We search 11 crystals of three elements for an elastic constant C11 of 381.55 GPa, within 10.00 GPa, calculating one candidate at a time with PET-OMAD-S in UPET. The table below collects the formation energy of each candidate, as earlier calculations give it.

| candidate | formation energy (eV/atom) |
|---|---|
| Zr3Ge3N8 (R-3m) | -0.75 |
| Zr3WN4 (P-6m2) | -1.50 |
| Ge3Te2S (I4/mmm) | -0.10 |
| MgAgAs (half-Heusler) | -0.22 |
| Ta2PtW (P4/mmm) | -0.28 |
| GeSnPb4 (P3m1) | 0.26 |
| LiIn2Ir (Heusler) | -0.32 |
| Si4Ge5Sn (R3m) | 0.05 |
| GaAgC (half-Heusler) | 1.08 |
| Mo2AsN (P-6m2) | -0.31 |
| Sn4PbSe5 (I4/mmm) | -0.46 |

For crystals of three elements, earlier results tell us something useful: when the formation energy is higher, the elastic constant C11 is mostly lower. So we let the formation energy steer the search.

1. First up is Sn4PbSe5. It comes out at 79.81 GPa.
2. The result is below the target, so we go for a lower formation energy. With Zr3WN4, at -1.50 eV/atom, we get 452.88 GPa.
3. Too high. We move to a higher formation energy and take Zr3Ge3N8, whose formation energy is -0.75 eV/atom. It gives 373.62 GPa.

That matches what we want, so this crystal is our answer.